# Co3PdPt2O6 (C2/m): volume per atom as a function of pressure

This entry seeks the pressure at which Co3PdPt2O6 (C2/m) has a volume per atom of 9.99 Å³. A deviation of 0.03 Å³ is accepted. The runs use PBEsol in CP2K 2026.2. The permitted settings are 0, 4, 8 and 16 GPa. Runs at other settings are not possible.

The search starts at 0 GPa. The value there is 10.16 Å³.

The value so far is too high. It is known that pressure lowers the volume per atom. The next setting is chosen on the side this points to. That setting is 8 GPa. It gives 9.86 Å³.

A straight line through the last two runs reaches the target at about 4.5 GPa. The nearest available setting is 4 GPa. It gives 10.00 Å³.

The result matches the target of 9.99 Å³ within the tolerance. The search stops after three runs.